For TiSn3Se6S2 (P3m1), we search for the pressure that yields a density of 5.99 g/cm³, allowing a deviation of 0.03 g/cm³. Each trial is a calculation with PBE+D3(BJ) in GPAW 26.7.0. The calculations, however, can only be carried out at 0, 1.5, 3 and 4.5 GPa, and at no other settings.

At 0 GPa, the initial run gives a value of 5.51 g/cm³. The result up to this point is too low. It is known that pressure raises the density, so the setting has to be shifted accordingly, and with 1.5 GPa the calculation gives 5.73 g/cm³. Drawing a straight line through the two latest results, we expect the target near 3.3 GPa. We therefore run at 3 GPa, the closest setting available, and obtain 5.91 g/cm³. Since the value moved toward the target but fell short, we go on to 4.5 GPa and obtain 6.06 g/cm³. In the end, no setting qualifies. The target of 5.99 g/cm³ falls between the results for the adjacent settings 3 GPa and 4.5 GPa, and both lie outside the tolerance. The closest result belongs to 4.5 GPa, namely 6.06 g/cm³, and linear interpolation between the two indicates that the target would be met at about 3.8 GPa.